# Selection by Debye temperature from crystals that contain arsenic

Among 11 crystals that contain arsenic, which one has a Debye temperature of 355.4 K to within 10.0 K? I find out by calculating candidates one by one with PBE, in VASP.

I list the volume per atom of each candidate as found in earlier calculations.

```json
[
  {"candidate": "B4AsPN2 (P3m1)", "volume per atom (Å³)": 9.36},
  {"candidate": "Ca3SbAs (Pmm2)", "volume per atom (Å³)": 36.68},
  {"candidate": "Al4As3P (Pmm2)", "volume per atom (Å³)": 22.83},
  {"candidate": "Ca6AsPCl6 (P4/mmm)", "volume per atom (Å³)": 27.13},
  {"candidate": "Ga3As2P (I-4m2)", "volume per atom (Å³)": 22.73},
  {"candidate": "TiAs (rock salt)", "volume per atom (Å³)": 17.48},
  {"candidate": "Si2As2O (Cmc2_1)", "volume per atom (Å³)": 21.01},
  {"candidate": "Al4AsP3 (Cm)", "volume per atom (Å³)": 21.49},
  {"candidate": "Al6As3P2N (P31m)", "volume per atom (Å³)": 19.87},
  {"candidate": "GaIn2SbAs2 (P-3m1)", "volume per atom (Å³)": 24.05},
  {"candidate": "Al4SbAs2P (P-42m)", "volume per atom (Å³)": 24.38}
]
```

Earlier results for crystals that contain arsenic show that those with a larger volume per atom mostly have a lower Debye temperature, and I use this to guide the choice.

Beginning with B4AsPN2, I get 915.4 K.

To bring the value down I take Ca6AsPCl6, whose volume per atom of 27.13 Å³ is larger. It yields 358.3 K.

So this is the crystal the search was meant to find.